The search looked for a density of states near the Fermi level of 0.92 states/eV per atom, within 0.03 states/eV per atom, among 11 crystals of space group P6_3/mmc that contain nitrogen. Each candidate was calculated in turn in the unnamed code at the PBEsol level.

For all candidates, the mean atomic mass was known beforehand:

| candidate | mean atomic mass (u) |
|---|---|
| Ti2SiN | 34.46 |
| LuTaN2 | 95.98 |
| Hf2AlN | 99.49 |
| Zr2InN | 77.82 |
| MgSc2N | 32.06 |
| ZrHfN2 | 74.43 |
| MoN | 54.98 |
| Ti2AlN | 34.18 |
| TiN | 30.94 |
| Zr2RuN | 74.38 |
| Zr2AlN | 55.86 |

The choice of candidates followed earlier results for crystals of space group P6_3/mmc that contain nitrogen, in which a higher mean atomic mass mostly came with a lower density of states near the Fermi level.

The search began with MgSc2N, which gave 0.96 states/eV per atom. Since the value exceeded the target, the next candidate was Ti2SiN, with a higher mean atomic mass of 34.46 u. Its result was 0.36 states/eV per atom. The result was too low, so a crystal with a lower mean atomic mass was taken next: Ti2AlN, whose mean atomic mass is 34.18 u. It gave 0.46 states/eV per atom. The search stopped at this point. Its guiding rule, applied to the results obtained so far, pointed to a mean atomic mass between 32.06 u and 34.18 u. No untried candidate had a mean atomic mass in that interval. The nearest value found was 0.96 states/eV per atom, for MgSc2N.